Biaxial strain in the (110) plane and the volume per atom of Sn (diamond)

Calculations with PBEsol in Quantum ESPRESSO show at which biaxial strain in the (110) plane the volume per atom of Sn (diamond) comes to 35.3 Å³, within 0.1 Å³. We can compute results at -0.8, 0, +0.8 and +1.6 %, and at no other setting.

A first run at 0 % gives 35.0 Å³.

The value so far is too low. It is known that stretching a crystal usually gives it more volume. The next run therefore used +0.8 % and gave 35.3 Å³. This meets the target of 35.3 Å³ within the tolerance. The search ends after two runs.